# Dependence of the in-plane stress of Ni4B3 (C2/c) on biaxial strain in the (100) plane

Calculations with CHGNet 0.3.0, performed in the chgnet package, were used to establish at which biaxial strain in the (100) plane the in-plane stress of Ni4B3 (C2/c) came to -0.8 GPa within a tolerance of 0.3 GPa. Only the settings -2, -1, +1 and +2 % were accessible to the calculations.

At -2 %, the initial calculation yielded -3.1 GPa. The current value was too low, and because more stretching needs more tensile stress, the search turned to the side this implied. At +1 % the result was 1.0 GPa. From a linear estimate based on the last two runs, the target was expected at about -0.3 %. The next run, at -1 %, gave -1.0 GPa. This value satisfied the tolerance set for the target, and the search finished after three runs in total.